Selection from crystals that contain sulfur by band gap

The search covers 15 crystals that contain sulfur, with a target band gap of 4.5 eV and a tolerance of 0.1 eV. The band gap of one candidate at a time is calculated with HSE06 in VASP. The geometries used here had been relaxed with PBEsol. The candidates and their known mean atomic mass are as follows.

```
candidate    structure  mean atomic mass (u)
WS3          ReO3 type                 70.00
Zn4Te2SeS           Cm                 78.47
CuInS2           I-42d                 60.62
SrS          rock salt                 59.84
Cu5PS4Cl2         Amm2                 45.65
TaVS5              P-1                 56.03
Hf2Sn2SeS7          P1                 74.82
MgS          NiAs type                 28.18
Li2HgSnSe3S         Cm                 75.27
CsS3Br             R3m                 61.80
Au2HgSnSe3S         Cm                122.78
Li2SnS2O            P1                 35.45
ZnHgSnS4           I-4                 73.27
Li3SbTe3S          R3m                 69.68
Zn3SeS2         P6_3mc                 56.54
```

In earlier results for crystals that contain sulfur, the band gap is mostly smaller when the mean atomic mass is higher. This relation is used to select the next candidate.

First, ZnHgSnS4 is calculated. Its band gap is 2.3 eV.

Since the value falls short of the target, a crystal with a lower mean atomic mass is chosen next. This is Li2SnS2O, at 35.45 u, which gives 2.7 eV.

This is below the target, so the next candidate has a lower mean atomic mass: MgS, with a mean atomic mass of 28.18 u. It gives 4.5 eV.

The search ends here, since this crystal meets the target within the tolerance.